The density of CdTe (zinc blende) as a function of strain along [110] under uniaxial stress

For CdTe (zinc blende), we seek the strain along [110] under uniaxial stress at which the density equals 5.449 g/cm³ within 0.005 g/cm³, using PBE calculations in CP2K. For reference, the available settings are -2.4, -1.2, 0, +1.2 and +2.4 %, and no others.

The search starts at 0 %, with a result of 5.416 g/cm³. The current value is too low. From physics, stretching a crystal usually lowers its density, so the search steps to −1.2 %. This gives 5.440 g/cm³.

The value moved toward the target but did not reach it. Going further, to −2.4 %, gives 5.465 g/cm³. Between −2.4 % and −1.2 %, two adjacent settings, the result passes the target of 5.449 g/cm³ without landing within the tolerance. The nearer one is −1.2 %, which gives 5.440 g/cm³. A linear estimate places the target at about −1.6 %.